## Looking through crystals with the wurtzite structure to match a required minimum optical phonon frequency

I wanted to find out which of 13 crystals with the wurtzite structure had a minimum optical phonon frequency of 65.79 cm⁻¹, within 8.00 cm⁻¹. The candidates were calculated one at a time with PET-OMat-S in UPET. The table below lists the bulk modulus of each candidate, taken from earlier calculations.

| candidate | bulk modulus (GPa) |
|---|---|
| AlP | 83.11 |
| CuO | 135.78 |
| ZnO | 123.67 |
| GaN | 171.36 |
| MgS | 54.95 |
| ZnTe | 40.70 |
| GaP | 76.86 |
| AlN | 189.28 |
| SnC | 120.09 |
| BN | 360.15 |
| ZnSe | 55.79 |
| SiC | 208.81 |
| AlSb | 47.01 |

Since earlier results for crystals with the wurtzite structure mostly paired a higher bulk modulus with a higher minimum optical phonon frequency, this was used to decide which candidate to try.

I started with BN, which gave 456.35 cm⁻¹. Because the result was too high, the search turned to a lower bulk modulus. ZnSe, with a bulk modulus of 55.79 GPa, gave 53.10 cm⁻¹. Because the result was too low, the search turned to a higher bulk modulus. GaP, with a bulk modulus of 76.86 GPa, gave 69.93 cm⁻¹. Since this was close enough to 65.79 cm⁻¹, this crystal was the one looked for and the search ended after three runs.